We look for a crystal with a band gap of 2.28 eV, allowing 0.10 eV, among 11 crystals that contain magnesium. One candidate at a time is calculated with PBEsol in GPAW 26.7.0. Earlier calculations give the formation energy for every candidate, as listed below.

| candidate | structure | formation energy (eV/atom) |
|---|---|---|
| Mg3ZnSiGeO8 | P3m1 | -2.3351 |
| MgZn2Hg | Heusler | 0.0187 |
| MgMnBi | half-Heusler | 0.2199 |
| Mg4SiGe2SnO12 | P1 | -2.1377 |
| MgSiBi2 | P3m1 | 0.2627 |
| MgO | Pm-3n | -2.5664 |
| MgSnO3 | Pnma | -2.1119 |
| MgGeN2 | R-3m | -0.4970 |
| Mg2GeS2O2 | Cm | -1.5455 |
| MgGeAsP | P-4 | -0.2621 |
| LaYMgO4 | Aem2 | -3.2308 |

For crystals that contain magnesium, previous results suggest a simple guide: where the formation energy is higher, the band gap is mostly smaller. The candidates are picked with this in mind. The first candidate is MgMnBi, with a band gap of 0.00 eV. Since the result lies below the target, we turn to a crystal with a lower formation energy. This is MgSnO3, at -2.1119 eV/atom, and it gives 2.23 eV. This is close enough to 2.28 eV, so this crystal is the answer to the search.